My aim is a crystal among 12 films that contain germanium with an ionisation energy of 4.807 eV, give or take 0.200 eV. I run HSE06@PBE calculations in GPAW for one candidate after another. All structures were relaxed beforehand with r2SCAN, and I kept them fixed for the calculations reported here. I start from earlier calculations, which give the band gap for every candidate:

| candidate | crystal structure | film | band gap (eV) |
|---|---|---|---|
| Ge2SnN4(010) | P2_1/m | 6.4 Å | 1.690 |
| CsGeCl3(11-20) | R3m | 3.9 Å | 4.347 |
| SiGeO4(010) | Pc | 14.2 Å | 4.946 |
| MgGeP2(110) | I-42d | 6.1 Å | 1.270 |
| CdGeP2(110) | I-42d | 8.1 Å | 1.595 |
| SiGe(0001) | P-6m2 | 19.4 Å, H-capped | 1.123 |
| GeSnO4(100) | I-4m2 | 5.8 Å | 2.958 |
| Ge2TeSe(010) | Cm | 8.1 Å | 1.224 |
| GeSnTeSe(11-20) | R3m | 6.3 Å | 0.970 |
| GeO2(100) | Pbcn | 6.5 Å | 3.742 |
| ZrSiGe2O8(100) | Cmmm | 9.3 Å | 2.733 |
| Mg2Ge(111) | antifluorite | 14.7 Å | 0.851 |

For films that contain germanium, the ionisation energy is mostly higher where the band gap is larger, according to earlier results. This guided my choice.

I started with Ge2TeSe(010). Its ionisation energy comes out as 5.145 eV.

The value is above the target. I therefore chose GeSnTeSe(11-20), with its smaller band gap of 0.970 eV, and got 5.018 eV.

Since the result is too high, I moved to Mg2Ge(111), whose band gap is smaller at 0.851 eV. The result is 3.471 eV.

At this stage I have no further candidate to try. According to my results and the rule behind the search, the band gap of the wanted crystal should be between 0.851 eV and 0.970 eV, and none of the untried crystals lies there. The closest I reached was 5.018 eV, for GeSnTeSe(11-20).